Among 10 crystals of space group I4/mmm that contain chlorine, we look for a formation energy of -1.4946 eV/atom, allowing a tolerance of 0.0400 eV/atom. The formation energy is computed with r2SCAN in VASP 6.6.1, one candidate at a time.

Each candidate's mean atomic mass is available beforehand and is shown below.

```
candidate	mean atomic mass (u)
Ca2CuCl2O2	35.2
Sr2CuCl2O2	48.8
Tl2CdCl4	94.7
Cs2GeSnBr2Cl4	75.9
Cs2InAgCl4F2	66.8
K2CdCl4	47.5
Ba2CuCl2O2	63.0
Cs2AgAuCl6	78.3
Cs2Pb2BrCl5	93.7
Mg2CuCl2O2	30.7
```

Earlier results for crystals of space group I4/mmm that contain chlorine show that those with a higher mean atomic mass mostly have a higher formation energy. This tendency guides the choice among the candidates.

We start with Ca2CuCl2O2, which gives -2.3355 eV/atom. The result lies below the target. Moving to a higher mean atomic mass, we calculate Cs2AgAuCl6 (mean atomic mass 78.3 u) and find -1.3152 eV/atom. The last two results define a straight line that reaches the target at a mean atomic mass of about 70.7 u. The nearest candidate still available is Cs2InAgCl4F2, with 66.8 u, and its result is -1.9653 eV/atom. From the last two results, a linear estimate suggests a mean atomic mass of about 75.1 u. We therefore calculate Cs2GeSnBr2Cl4, whose mean atomic mass of 75.9 u is the closest left, and obtain -1.5033 eV/atom. No further crystals need to be examined, since this one meets the target within the tolerance.